Using GPAW with MS2, candidates from 13 crystals of four elements are calculated one by one until one has a minimum direct gap of 0.72 eV within 0.08 eV. Relaxation of the structures had been done with PBE+D3(BJ) ahead of these runs. Known values of mean atomic mass for the candidates are as follows.

| candidate | structure | mean atomic mass (u) |
|---|---|---|
| In8Te3Se3S2 | P3m1 | 100.1 |
| Mo2Te2SeS | P3m1 | 93.0 |
| TiCdCl2O2 | Pmm2 | 43.9 |
| WMoTe2Se2 | P-6m2 | 115.5 |
| NbAlAs2Br2 | Pm | 71.6 |
| ZrHfTiS6 | R3 | 56.7 |
| CaTiCl2O2 | Pmm2 | 31.8 |
| InSbTe2S | R3m | 104.8 |
| Mo2TeSe2S | P3m1 | 84.9 |
| GaInSeS | R3m | 73.9 |
| ZrHfSe2S2 | P-3m1 | 82.0 |
| WMoSe2S2 | Pm | 83.6 |
| Al2GaB3N6 | Amm2 | 20.0 |

Earlier results for crystals of four elements show that those with a higher mean atomic mass mostly have a smaller minimum direct gap. This guides the choice.

1. A first calculation, for ZrHfTiS6, returns 1.18 eV.
2. Too high. Turning to a higher mean atomic mass, the next candidate is GaInSeS (73.9 u), which gives 0.91 eV.
3. Drawing a straight line through the last two points suggests a mean atomic mass of roughly 86.0 u, so Mo2TeSe2S (84.9 u) is next. It gives 0.76 eV.

That matches the target of 0.72 eV, so this is the crystal the search was looking for. Total: three runs.